The question is at which pressure the minimum direct gap of NaBr (rock salt) comes to 4.244 eV to within 0.030 eV. It is answered by calculations with PBE in CP2K. Only the settings 0, 1.5, 3 and 6 GPa are available for the calculations.

The first run is made at 0 GPa and gives 4.058 eV.

Since the result at the extreme setting was already too low, the search continues on the one remaining side with 3 GPa, which gives 4.392 eV.

Estimate (straight line through the last two runs): about 1.7 GPa. Next run at 1.5 GPa, nearest available. Result: 4.237 eV.

The value is within the tolerance, which ends the search after three runs.